It was to be found which of 11 crystals of space group Imm2 reaches a volume per atom of 14.52 Å³, within 0.70 Å³. For this, the candidates were calculated one at a time with r2SCAN+rVV10, using VASP 6.6.1. The mean atomic mass is already known for every candidate and is listed below:

```
candidate   mean atomic mass (u)
Al2GaSb3                   81.49
Ga2InSbAs2                 87.64
Al2GaAs3                   58.08
GeC3                       27.17
HfSi4Ge2C3                 47.21
Al2GaP3                    36.10
AlGa2P2N                   40.40
SiC                        20.05
B4P3N                      18.77
Al2GaBi3                  125.10
Ge3C                       57.48
```

The candidates were chosen with the help of earlier results for crystals of space group Imm2, in which a higher mean atomic mass mostly goes together with a larger volume per atom. The first calculation was done for Ga2InSbAs2 and gave a volume per atom of 26.25 Å³. To bring the result down, Al2GaP3 was taken next, as its mean atomic mass of 36.10 u is lower. It gave 20.29 Å³. Too high a result was obtained, and the next candidate, B4P3N, was picked for its lower mean atomic mass of 18.77 u. Its result is 14.59 Å³. The target of 14.52 Å³ is met within the tolerance, so this crystal is the one that was sought.